The target is a shear modulus of 87 GPa for Cu (fcc), within 2 GPa. The setting to vary is share of Cu replaced by Co. Each run uses MEAM in LAMMPS. The settings at which a calculation may be performed are restricted to 0, 25, 50, 75 and 100 %.

Start at 25 %. The result is 64 GPa. The value is too low. With one run, the direction is open. A second run at 0 % yields 52 GPa. A linear estimate from the last two runs points to about 73 %. The run at 75 % is the nearest possible. Its value is 80 GPa. Draw a straight line through the last two results. It meets the target near 94 %. The closest setting is 100 %, which gives 88 GPa. The target is met within the tolerance. That ends the search after four runs.

Below is a summary of all runs. They follow the order in which they were carried out.

| share replaced (%) | shear modulus (GPa) |
|---|---|
| 25 | 64 |
| 0 | 52 |
| 75 | 80 |
| 100 | 88 |